Using the unnamed code and PBE+D3(BJ), a series of runs was performed on WMoSe2S2 (P-6m2) to locate the strain along [1-100] under uniaxial stress at which its minimum direct gap equals 1.263 eV within 0.010 eV. Only the following settings can be computed: -2, -1, 0, +1 and +2 %.

At 0 %, the initial calculation yields 1.155 eV. The result lies too low, and one run alone does not indicate the direction of change. A second calculation at +2 % yields 1.043 eV. A linear estimate from the last two results places the target near -1.9 %, so the next run is made at -2 %, yielding 1.266 eV. As this lies within the tolerance around the target value, 1.263 eV, the search stops here after three runs.